Let's find which pressure brings the density of Sc6InN7 (Immm) to 5.118 g/cm³, within 0.010 g/cm³. The calculations use MACE-MPA-0 in MACE. The set of possible runs is limited to 0, 3, 6, 9 and 12 GPa.

Starting at 0 GPa, the result is 4.901 g/cm³. The current value is too low. It is known that pressure raises the density. Following that, the next setting is 6 GPa, with a result of 5.049 g/cm³. A straight line through the last two results hits the target at roughly 8.8 GPa. The nearest setting to that is 9 GPa, which gives 5.116 g/cm³. So the result falls within the tolerance, and the search is finished after three runs.